Which of these 11 crystals of space group P4/mmm has a shear modulus of 144.1 GPa, give or take 3.0 GPa? One candidate at a time, PET-MAD-S 1.6 calculations in UPET 0.3.1 answer that. Earlier calculations give the mean nearest-neighbour distance of every candidate, listed below.

| candidate | mean nearest-neighbour distance (Å) |
|---|---|
| InPt6P | 2.7364 |
| Al5AgWMo | 2.7151 |
| TaVRu2 | 2.6184 |
| TiNb3 | 2.8507 |
| Cs2AuSbBr6 | 2.9681 |
| GaInS2 | 2.7213 |
| Cs2AuSbI6 | 3.1868 |
| Lu6ZnInC2 | 2.5432 |
| Cs2AuSbCl6 | 2.8147 |
| Y2Sc5AlN8 | 2.1943 |
| CdSn2PbS4 | 2.8926 |

Going by earlier results for crystals of space group P4/mmm, those with a larger mean nearest-neighbour distance mostly have a lower shear modulus. This guides which one to try.

A first run on Cs2AuSbCl6 yields 10.0 GPa. The value falls short, so the choice falls on Y2Sc5AlN8, which has a smaller mean nearest-neighbour distance of 2.1943 Å. It gives 144.2 GPa. It falls within the tolerance, so the crystal has been found.